Here the lattice parameter a of LiCl (wurtzite) should come out at 3.9029 Å, within 0.0070 Å. The unknown is the pressure. We search for it with r2SCAN runs in GPAW 26.7.0. Bear in mind that the runs are limited to 0, 1, 2, 3 and 4 GPa.

Run one, at 2 GPa, returns 3.8254 Å. The current value is too low. It is known that pressure usually shortens the lattice parameters. This points towards 1 GPa, which gives 3.8629 Å.

A straight line through the last two runs reaches the target at about −0.1 GPa. The nearest setting available is 0 GPa. It gives 3.9065 Å. That is close enough to 3.9029 Å. The search stops after three runs.